### The pressure at which Hf2TaGeO8 (Pmm2) reaches a target lattice parameter b

The question here is which pressure sets the lattice parameter b of Hf2TaGeO8 (Pmm2) to 3.5212 Å, within 0.0020 Å, and we answer it with MACE-MPA-0 calculations in MACE. Calculations are possible at 0, 1.5, 3 and 6 GPa and at no intermediate or further settings.

We start at 0 GPa and obtain 3.5438 Å. The value so far is too high. Since pressure usually shortens the lattice parameters, the next run moves to 3 GPa, which gives 3.5214 Å. The result meets the target within the tolerance, and the search stops after two runs.